Search over biaxial strain in the (001) plane for a target density of AlB3PN3 (Cm)

It is to be determined at which biaxial strain in the (001) plane the density of AlB3PN3 (Cm) is 2.74 g/cm³, with a tolerance of 0.01 g/cm³. PBEsol calculations in VASP are used for this. Only the settings 0, +1, +2 and +3 % are available for the runs.

A first run was made at 0 %, giving 2.78 g/cm³. The result so far is too high. Given that stretching a crystal usually lowers its density, the appropriate next setting is +1 %, and the value obtained with it is 2.74 g/cm³. This agrees with the target of 2.74 g/cm³ within the tolerance. The search is therefore completed, after two runs.